# Finding the strain along [0001] under uniaxial stress that gives WC (WC type) the wanted c-axis product of resistivity and mean free path

The goal is a c-axis product of resistivity and mean free path of 31.3 ×10⁻¹⁶ Ω m² for WC (WC type), within 0.4 ×10⁻¹⁶ Ω m². We change the strain along [0001] under uniaxial stress and calculate the c-axis product of resistivity and mean free path with PBEsol, using the unnamed code. Only the settings -2.4, -1.2, 0, +1.2 and +2.4 % can be used for the runs.

First we calculate at 0 %. This gives 27.7 ×10⁻¹⁶ Ω m². Too low. With only one run, the direction is unknown. So we try +2.4 % next and get 23.8 ×10⁻¹⁶ Ω m². A linear estimate from the last two runs gives about −2.2 %. The nearest setting available is −2.4 %. There we get 31.5 ×10⁻¹⁶ Ω m². We are close enough to 31.3 ×10⁻¹⁶ Ω m² now, so we stop. In total we made three runs.

The following table gives each run from the steps above, in the order they were made.

\begin{tabular}{lr}
\hline
strain (\%) & c-axis product of resistivity and mean free path (×10⁻¹⁶ Ω m²) \\
\hline
0 & 27.7 \\
2.4 & 23.8 \\
-2.4 & 31.5 \\
\hline
\end{tabular}